The search concerns Al2S3 (R-3c) and asks which biaxial strain in the (0001) plane brings its maximum zone-centre phonon frequency without LO shift to 388 cm⁻¹, within 3 cm⁻¹. The answer is obtained from PBE calculations in SIESTA. Calculations are available only at -3, -1.5, 0, +1.5 and +3 %.

The first run, at 0 %, gives 404 cm⁻¹. The value lies above the target, but with only one point the direction in which to proceed is undetermined. A run at +3 % gives 376 cm⁻¹.

A straight line through the last two runs reaches the target at about +1.7 %. The nearest available setting lies at +1.5 %, where the result is 389 cm⁻¹. The value is thus close enough to the target of 388 cm⁻¹, and the search concludes.